The goal is a crystal with a density of 13.860 g/cm³, within 0.400 g/cm³. The candidates are 10 crystals of space group P-6m2 that contain nitrogen. We compute them one after another with PET-OMAD-S in UPET.

The table below lists the known mean atomic mass of each candidate.

| candidate | mean atomic mass (u) |
|---|---|
| Mo2AsN | 70.21 |
| Sc7GaN8 | 31.03 |
| TaWMoN3 | 83.79 |
| MgTiAl2N4 | 22.77 |
| W2MoN3 | 84.28 |
| TaMo4CN4 | 63.28 |
| K10IN3 | 39.99 |
| Ga2CuSiN4 | 35.89 |
| GaAlN2 | 31.18 |
| NbVCN | 42.47 |

In earlier results for crystals of space group P-6m2 that contain nitrogen, a higher mean atomic mass usually accompanies a higher density. Candidates are chosen with this in mind.

The first candidate is Mo2AsN. Its density comes out as 9.239 g/cm³.

This falls short of the target. The next candidate has a higher mean atomic mass. We choose W2MoN3, with 84.28 u, which yields 13.937 g/cm³.

With this result inside the tolerance, the search identifies this crystal and stops.